Goal for ZrPtS4 (P2/c): find the pressure at which its lattice parameter a reaches 5.58 Å, within 0.01 Å. We calculate this with PBE+D3(BJ) in the unnamed code. The available settings are limited to 0, 1, 2 and 4 GPa, and the answer must be sought among these.

Starting point 4 GPa, result 5.38 Å. 2 GPa is the next setting to try, since the current value is too low and pressure usually shortens the lattice parameters. It comes out at 5.50 Å. The linear estimate says about 0.7 GPa. We ran the nearest available setting, 1 GPa, and got 5.58 Å. Close enough to 5.58 Å, so we're done.

The table below collects the runs above, oldest first.

| pressure (GPa) | a (Å) |
|---|---|
| 4 | 5.38 |
| 2 | 5.50 |
| 1 | 5.58 |